We want the biaxial strain in the (0001) plane at which the band gap of K4TaInCl12 (R-3m) reaches 1.340 eV, within 0.020 eV. PBEsol calculations in SIESTA answer this. Only a fixed set of settings is available: -3, -1.5, 0, +1.5 and +3 %.

We start at 0 %. The result is 1.563 eV. This is above the target. We do not yet know the direction, so a second run at +3 % follows. It yields 1.718 eV. The last two runs give a linear estimate of about -4.3 %. We choose -3 %, the closest setting, and find 1.350 eV. That is close enough to 1.340 eV, and we stop here after three runs.